The aim is to identify which of 9 crystals that contain silicon has a band gap of 0.42 eV within 0.10 eV. Candidates are calculated one after another with PBE in GPAW. For all candidates, the mean atomic mass is available in advance, as listed below.

| candidate | mean atomic mass (u) |
|---|---|
| Zr2HfSiO8 (I-4) | 43.1 |
| NbSi3Ge2C2 (Cm) | 43.3 |
| Zr2HfSiO8 (P-4m2) | 43.1 |
| Si2Te3S (C2) | 78.5 |
| Si7GeSn2 (Cm) | 50.7 |
| SiGeSn2O8 (R3m) | 38.8 |
| Si5Sn3 (R3) | 62.1 |
| YTaSi2O8 (I-4m2) | 37.8 |
| SiGe3Sn4 (P3m1) | 90.1 |

In earlier results for crystals that contain silicon, the band gap is mostly smaller when the mean atomic mass is higher. The selection of candidates is based on this.

A first calculation is made for Zr2HfSiO8 (P-4m2), yielding 1.66 eV.

The last result exceeds the target. A candidate with a higher mean atomic mass is therefore calculated: Si7GeSn2 (50.7 u), which yields 0.39 eV.

With this result inside the tolerance, the crystal is identified as the one sought, after two runs.